Among 12 crystals that contain sulfur, we look for a density of 5.7 g/cm³, within 0.1 g/cm³. One candidate at a time, PBE calculations in GPAW give the density.

For each candidate we already know the mean atomic mass, as listed below.

```
candidate            mean atomic mass (u)
Ga2S3 (R-3c)                           47
In4TeSe2S (Cm)                         97
Cs5AgSeS2 (Cm)                        102
InTlCu2Se2S2 (C2)                      84
Au2S (Pn-3m)                          142
Cd2BiAsS6 (P-31m)                      70
CuBiSCl2 (Cmcm)                        75
Ga4Te3S (Cmmm)                         87
Zr2HfVS8 (P-4m2)                       56
Li2S (antifluorite)                    15
ZrTlCuS3 (Cmcm)                        76
MnCdS2 (P3m1)                          58
```

We choose candidates using a trend from earlier results for crystals that contain sulfur: where the mean atomic mass is higher, the density is mostly higher.

1. Our first calculation, for Zr2HfVS8, yields 4.7 g/cm³.
2. The value falls short, and CuBiSCl2 (mean atomic mass 75 u, which is higher) comes next, giving 5.5 g/cm³.
3. This is too low, so we move to a crystal with a higher mean atomic mass: InTlCu2Se2S2, with 84 u. It gives 5.7 g/cm³.

The search ends with InTlCu2Se2S2, which gives 5.7 g/cm³.